**Minimum direct gap across crystals that contain sulfur: search for a target value**

Among 13 crystals that contain sulfur, we look for one whose minimum direct gap equals 3.08 eV, within 0.07 eV, calculating one candidate after another with evGW0@PBEsol in VASP 6.6.1. Before these calculations, we relax all crystal structures with r2SCAN.

The mean atomic mass of each candidate is already known and appears in the table below.

```
candidate  structure  mean atomic mass (u)
MgCd3S4        I-42m                  61.2
Zn2SeS         I-42d                  60.4
Be2InCuS4      I-42m                  40.6
Be2GaCuS4      I-42m                  34.9
TiSnS4           I-4                  49.1
Mg2SeS         I-42d                  39.9
LaSO            Cmce                  62.3
ZrSnS4           I-4                  56.4
ZnCd3S4        I-42m                  66.4
Cd2SeS         I-42d                  84.0
Be2AlCuS4      I-42m                  29.6
BaWS4         I4_1/a                  74.9
BeCd3S4        I-42m                  59.3
```

The search draws on earlier results for crystals that contain sulfur, which show that a higher mean atomic mass mostly comes with a smaller minimum direct gap. We start with MgCd3S4, which gives 2.76 eV. To bring the result up toward the target, we choose a lower mean atomic mass: ZrSnS4 with 56.4 u, giving 3.12 eV. With this result, the crystal matches the target, and the search finishes.